At what biaxial strain in its plane does B2PN (single layer) get a band gap of 1.34 eV, within 0.03 eV? Calculations with PBEsol in Quantum ESPRESSO answer that. The available runs are at -3, -1.5, 0, +1.5 and +3 %, and computing at any other setting was not possible.

First try: 0 %, which gives 1.63 eV.

That is too high, and one run doesn't show which way to go, so the second run is at +3 %. It gives 1.86 eV.

The last two results, joined by a straight line, hit the target at roughly −3.8 %. So next is −3 %, giving 1.35 eV.

Close enough: the result is within tolerance, and three runs were needed in total.